This search looks for the biaxial strain in the (001) plane that brings the volume per atom of Si3N4 (I-43d) to 9.61 Å³, to within 0.01 Å³, using r2SCAN+rVV10 in the unnamed code. Because runs can only be performed at 0, +1, +2 and +3 %, the question comes down to choosing among these settings.

The search begins at 0 %, where the result is 9.52 Å³.

It is known that stretching a crystal usually gives it more volume. Since the value found so far is too low, the search shifts accordingly to +1 %, where the result is 9.61 Å³. With that, the target of 9.61 Å³ is met within the tolerance, and two runs turned out to be enough.